Here is the search for a Debye temperature of 231.18 K, within 10.00 K, among 12 crystals of three elements. The Debye temperature was calculated for one candidate at a time, with LDA in SIESTA 5.4.2.

Here are the mean nearest-neighbour distances of the candidates, as known from previous calculations:

| candidate | structure | mean nearest-neighbour distance (Å) |
|---|---|---|
| Ga2AsP | P-4m2 | 2.382 |
| Ga2RhRu | Heusler | 2.575 |
| InAgSe2 | I-42d | 2.597 |
| YAlAs2 | P4/mmm | 2.759 |
| TaAu3S4 | P-43m | 2.396 |
| Ga3AsN2 | I-4m2 | 2.057 |
| CdHgS2 | P4/mmm | 2.695 |
| ScNiP | half-Heusler | 2.410 |
| CdHg3Te4 | P-43m | 2.804 |
| Zr3CN | R3c | 2.251 |
| ZnCdO2 | P4/mmm | 2.231 |
| Ga2CS | P3m1 | 2.054 |

I chose candidates with one trend in mind: in earlier results for crystals of three elements, those with a larger mean nearest-neighbour distance tend to have a lower Debye temperature.

The first candidate was Zr3CN, with a Debye temperature of 525.12 K. Being above the target, this pointed towards a larger mean nearest-neighbour distance, so I took YAlAs2 next, with a mean nearest-neighbour distance of 2.759 Å, and got 341.43 K. That is too high, so the next candidate had a larger mean nearest-neighbour distance: CdHg3Te4, at 2.804 Å. It gave 141.01 K. I've come to the end of the search without finding a match. Going by the results so far and the rule we've been searching by, the crystal we want should have a mean nearest-neighbour distance between 2.759 Å and 2.804 Å, but none of the candidates I haven't yet tried falls in that range. Over three runs in all, the nearest I got was CdHg3Te4, at 141.01 K.